Out of 11 tin-doped crystals that contain platinum, we want the one with a substitution energy of 0.54 eV, within 0.07 eV. Candidates are calculated in turn with PET-OMAD-S, using UPET 0.3.1. The table shows the change in volume per atom of every candidate, taken from earlier calculations.

```
candidate,crystal structure,defect,change in volume (%)
AlCuPt2,P4/mmm,"Sn-doped, cell of 32 atoms",1.6
Pt,fcc,"Sn-doped, cell of 27 atoms",1.0
PtSi,Pnma,"Sn-doped, cell of 32 atoms",1.9
Al8Cu2PtIr,C222,"Sn-doped, cell of 36 atoms",1.2
Al8CuPt3,Cmmm,"Sn-doped, cell of 24 atoms",1.9
Zn3Al2Pt3,Pm,"Sn-doped, cell of 32 atoms",1.9
InPt7,Fm-3m,"Sn-doped, cell of 32 atoms",0.1
LaPtSb,half-Heusler,"Sn-doped, cell of 24 atoms",0.1
Al4CuPt,I422,"Sn-doped, cell of 24 atoms",2.0
In2Pt,antifluorite,"Sn-doped, cell of 24 atoms",0.1
Mg2Pt,antifluorite,"Sn-doped, cell of 24 atoms",0.7
```

We can use what is known for tin-doped crystals that contain platinum. In earlier results, those with a larger change in volume per atom mostly had a higher substitution energy, so that is how we pick. The first calculation, for Sn-doped Pt, gives a substitution energy of -1.42 eV. Too low. We move to a larger change in volume per atom and take Sn-doped Al4CuPt, with 2.0 %, which gives 0.50 eV. The search ends with Sn-doped Al4CuPt at 0.50 eV, after two runs.